This search looks for the pressure at which Au3Sn (P-6m2) reaches a mean nearest-neighbour distance of 2.861 Å, within 0.002 Å. I ran the calculations with LDA in GPAW 26.7.0. The available settings are limited to 0, 2.5, 5, 7.5 and 10 GPa, and I have no runs at any other value.

I started at 0 GPa and obtained 2.896 Å. The last value was too high. Because pressure usually brings the atoms closer together, I chose 5 GPa for the next run, and it gave 2.872 Å.

The linear estimate from the two latest runs is 7.3 GPa. Taking the nearest setting, 7.5 GPa, I obtained 2.861 Å. The result lies within the tolerance of the target, so no further runs are needed.